Task: find the biaxial strain in the (11-20) plane at which the minimum direct gap of MoS2 (P6_3/mmc) reaches 2.198 eV, within 0.008 eV. Calculations with HSE06@PBE in GPAW 26.7.0 answer this. All crystals were relaxed with PBE+D3(BJ) first. The available settings are -1, 0, +1 and +2 %, and nothing in between can be run.

Starting at 0 % yields 2.214 eV. The value exceeds the target. To find the direction, a second run is made at +2 %. Result: 2.136 eV.

The target lies between the results at 0 % and +2 %. So +1 %, between them, comes next. It gives 2.176 eV. No setting hits the target. 0 % and +1 % are neighbours, and 2.198 eV lies between their results, but neither result is within the tolerance. Closest is 0 %, with 2.214 eV. A straight line between the two reaches 2.198 eV at about +0.4 %.